# Screening crystals that contain selenium for a given minimum direct gap

Target: minimum direct gap = 1.3 eV ± 0.1 eV. Candidates: 13 crystals that contain selenium. Method: rev-vdW-DF2 in VASP 6.6.1, one candidate per run. Structures: relaxed with PBE prior to these calculations. For every candidate the mean atomic mass is available in advance:

```
candidate   structure  mean atomic mass (u)
RbK3Te4Se         R3m                  88.0
TaVSe5             Pm                  89.5
RbKLa2Se4        C2/m                  89.8
Pb2SeS           R-3m                 131.4
Mg2GeSe3        P-3m1                  59.7
Zn2SeS            R3m                  60.4
CdPbSeS           R3m                 107.7
Hg2Pb2SeS3        R3m                 123.8
SnPb6Se7       I4/mmm                 136.8
Zr3HfSe8        I-42m                  90.3
Cd3SeS2          P3m1                  80.1
RbK3SeO4          R3m                  38.4
Hf3TiSe8         Pmm2                 101.3
```

In earlier results for crystals that contain selenium, the minimum direct gap mostly falls as the mean atomic mass rises: a higher mean atomic mass goes with a smaller minimum direct gap. The candidates are chosen accordingly.

Calculation begins with Zr3HfSe8, which gives 0.7 eV. Too low. Next: Zn2SeS, with a lower mean atomic mass (60.4 u). Result: 1.2 eV. This is the crystal sought. The search is complete after two runs.